**Thickness of a film with (110) faces as a route to a target density of states near the Fermi level in YRh (CsCl type)**

At what thickness of a film with (110) faces does the density of states near the Fermi level of YRh (CsCl type) reach 0.644 states/eV per atom within 0.001 states/eV per atom? Runs with PBEsol in GPAW 26.7.0 settle this. Calculations are available only at 4.8, 7.2, 9.6 and 12 Å, so the answer must be chosen from these settings.

A first calculation at 9.6 Å yields 0.646 states/eV per atom. The result lies above the target, but one run cannot tell which way the setting should move. A run at 12 Å gives 0.652 states/eV per atom. With the previous step leading away from the target, a run on the opposite side at 4.8 Å gives 0.568 states/eV per atom. Between 4.8 Å and 9.6 Å the value passes the target, so the search continues at 7.2 Å, which gives 0.644 states/eV per atom. The result is within the tolerance, which ends the search after four runs.